## Selecting by longitudinal speed of sound from a set of crystals that contain barium

The task is to find, among 12 crystals that contain barium, one whose longitudinal speed of sound is 4.8 km/s to within 0.1 km/s. Each candidate is calculated in turn with PBEsol in VASP.

Before the search, we gather the mean nearest-neighbour distance of each candidate from earlier calculations into a table.

```
candidate           mean nearest-neighbour distance (Å)
Ba2TiPbO6 (P4mm)                                   2.14
BaRh2P2 (I4/mmm)                                   2.53
BaSr3Br2N2 (Pm)                                    2.77
Ba2NiMoO6 (Fm-3m)                                  2.12
BaSrTaAlO6 (F-43m)                                 2.11
BaSi2 (CdI2 type)                                  2.70
BaSrW2O8 (I-4)                                     1.94
BaSrSbCl (P4/mmm)                                  3.27
Ba2Mg4Bi3As (Cm)                                   2.95
BaCdF4 (R-3m)                                      2.39
BaLi2S2 (P-3m1)                                    2.56
BaSr5H3N3 (P31m)                                   2.58
```

Among crystals that contain barium, a larger mean nearest-neighbour distance mostly goes with a lower longitudinal speed of sound, according to earlier results. This helps us choose the next candidate.

1. The first candidate is BaSr3Br2N2, and its longitudinal speed of sound comes out as 4.1 km/s.
2. The result is below the target. The next candidate should have a smaller mean nearest-neighbour distance, so we take BaRh2P2 (2.53 Å) and obtain 4.9 km/s.

The result fits the target of 4.8 km/s, so this is the crystal we wanted. In all, the search took two runs.